Among 11 crystals of two elements, one with a bulk modulus of 85.1 GPa, within 8.0 GPa, is sought. Calculations with revPBE in SIESTA are run one candidate at a time. For each candidate, earlier calculations provide the volume per atom. These values are given in the table.

| candidate | structure | volume per atom (Å³) |
|---|---|---|
| SiC | wurtzite | 10.654 |
| CdPd | WC type | 18.372 |
| Pd3Pt | Cu3Au type | 15.514 |
| AlRu | CsCl type | 13.690 |
| FePd3 | Cu3Au type | 14.970 |
| TaC | rock salt | 11.319 |
| NiSi2 | fluorite | 13.684 |
| InSn3 | I4/mmm | 29.249 |
| ZnCu | CsCl type | 13.087 |
| Al2Ir | P4/mmm | 17.418 |
| TaC | WC type | 11.718 |

For crystals of two elements, earlier results link the volume per atom and the bulk modulus. A larger volume per atom mostly means a lower bulk modulus. The choice of candidates follows this rule.

We start with ZnCu, which gives 147.0 GPa. Since the value is too high, we move to a larger volume per atom. The candidate is Al2Ir (17.418 Å³), which gives 145.7 GPa. The value exceeds the target. CdPd, whose volume per atom is larger at 18.372 Å³, is calculated next. It gives 89.6 GPa. This matches the target of 85.1 GPa. The search stops with this crystal.